Goal: find the biaxial strain in the (001) plane at which HfVN2 (Pmmm) has a density of 10.275 g/cm³ within 0.020 g/cm³, using SevenNet-0 calculations in SevenNet. Sampling is restricted to -2.25, -1.5, -0.75 and 0 %, with nothing in between.

A first calculation at 0 % returns 10.161 g/cm³. So far the result is too low. Because stretching a crystal usually lowers its density, the search turns to −1.5 %. The run there gives 10.384 g/cm³. Drawing a straight line through the last two points puts the target near −0.77 %, so −0.75 % comes next and gives 10.271 g/cm³. This falls within the tolerance, so the search for 10.275 g/cm³ ends with three runs.